### Finding a crystal with a set mean nearest-neighbour distance among crystals that contain magnesium

Which of 11 crystals that contain magnesium has a mean nearest-neighbour distance of 2.8737 Å, within 0.0400 Å? Candidates are calculated one at a time, using PET-OMat-S in UPET. The table below gives the known mean atomic mass of each candidate.

```
candidate      structure  mean atomic mass (u)
MgSe                 R3m                    52
Rb2Mg2BiSb          P4mm                    92
Mg3TeSe2           P-3m1                    60
MgGePb2N4           Ama2                    71
MgTaNbO6         P-42_1m                    44
Mg2Ni       antifluorite                    36
MgS                  R3m                    28
Mg2CrMoO8           Amm2                    27
SrMgTeSe             R3m                    80
MgSe           rock salt                    52
Mg4TeSeS2          P-4m2                    46
```

Earlier results cover crystals that contain magnesium. In these, the mean nearest-neighbour distance is mostly larger where the mean atomic mass is higher. The search uses this as a guide.

The opening candidate, Mg2CrMoO8, yields 1.7673 Å. This undershoots. The search turns to SrMgTeSe, whose mean atomic mass is higher at 80 u. The result is 2.9768 Å. The linear estimate calls for a mean atomic mass near 75 u. The closest remaining candidate is MgGePb2N4, with 71 u. The result is 2.0369 Å. The target of 2.8737 Å was not reached. The results point to a mean atomic mass between 71 u and 80 u for the wanted crystal. This follows from the rule that guided the search. No untried candidate has a mean atomic mass in that window. The best result was 2.9768 Å, for SrMgTeSe.